We look for the biaxial strain in the (001) plane at which Zn3P2 (P4_2/nmc) has a strain normal to the plane of 0.885 %. A result within 0.200 % of this counts as a match. All runs use PET-OMAD-S in UPET. Only the following settings are open to us for calculations: -1.6, -0.8, +0.8 and +1.6 %. Any answer must come from one of these.

We begin at +0.8 %. This first run gives -0.870 %.

The value so far is too low. We know that a crystal that is stretched in a plane usually gets thinner across it, so the next setting should lie on the side this points to. We try -0.8 %, which gives 0.874 %.

That result lies within the tolerance, and we can stop here. The search took two runs.